## Solution: the strain along [001] under uniaxial stress needed for a given band gap of AlGaIn2As4 (P-42m)

At which strain along [001] under uniaxial stress does the band gap of AlGaIn2As4 (P-42m) reach 0.938 eV, within 0.006 eV? Calculations with HSE06@PBE in GPAW answer this. All crystal structures had first been relaxed with r2SCAN, and the calculations start from these. Calculations can only be carried out at the following settings: -0.8, 0, +0.8 and +1.6 %.

The first run, at 0 %, gives 0.974 eV. Since the result is too high and one point alone does not give a direction, a second run follows at -0.8 %. The result is 1.008 eV. A linear estimate based on the last two runs gives about +0.85 %. Running at the nearest setting, +0.8 %, yields 0.937 eV. Since this value lies within the tolerance, no further run is needed.